Data on Zn6Al3GaO12 (Cm): volume per atom versus strain along [001] under uniaxial stress

The aim here is to find the strain along [001] under uniaxial stress at which the volume per atom of Zn6Al3GaO12 (Cm) reaches 11.001 Å³ within 0.006 Å³, using PBE calculations in the unnamed code. Runs are available at -2, -1, 0, +1 and +2 % and at no other settings, which means the setting in question can only be one of these.

Starting at −2 %, the calculation gives 10.970 Å³.

It is known that stretching a crystal usually gives it more volume. With the current value too low, this pointed the search toward 0 %, and the run there gave 11.030 Å³.

Drawing a straight line through the two most recent points puts the target at roughly −1.0 %, and the run at −1 %, the nearest available setting, yields 11.001 Å³.

Since the value is within the tolerance, the search ends at this run, having used three runs in total.